Tuning the density of ZrTaNb2N4 (P-6m2) by strain along [0001] under uniaxial stress

For ZrTaNb2N4 (P-6m2), the strain along [0001] under uniaxial stress is sought at which the density comes to 9.61 g/cm³, with a tolerance of 0.02 g/cm³. Each run uses rev-vdW-DF2 as implemented in CP2K. The available runs are restricted to the settings -3, -1.5, 0, +1.5 and +3 %.

A first calculation at 0 % gives 9.69 g/cm³.

The last value was too high. Because stretching a crystal usually lowers its density, the search continued at +3 %, where the value is 9.51 g/cm³.

A linear estimate from the last two runs places the target near +1.3 %. The closest setting available, +1.5 %, yields 9.60 g/cm³.

The result agrees with the target of 9.61 g/cm³ within the tolerance, so no further run is needed.